Tuning the minimum optical phonon frequency of MoB2 (P6/mmm) by pressure

Calculations with PET-MAD-S 1.6 in UPET 0.3.1 were used to determine at which pressure the minimum optical phonon frequency of MoB2 (P6/mmm) came to 356.9 cm⁻¹, within 3.0 cm⁻¹. Only the settings 0, 4, 8, 12 and 16 GPa were available for the runs.

The first run, at 0 GPa, gave 312.8 cm⁻¹.

Since the first run was at the limit of the range and gave too low a value, every remaining candidate lay on one side of it. The following run used 4 GPa and returned 328.9 cm⁻¹.

A linear estimate from the last two runs put the target at about 11.0 GPa, so the next run was made at the nearest available setting, 12 GPa. It gave 357.3 cm⁻¹.

This met the target within the tolerance, which concluded the search.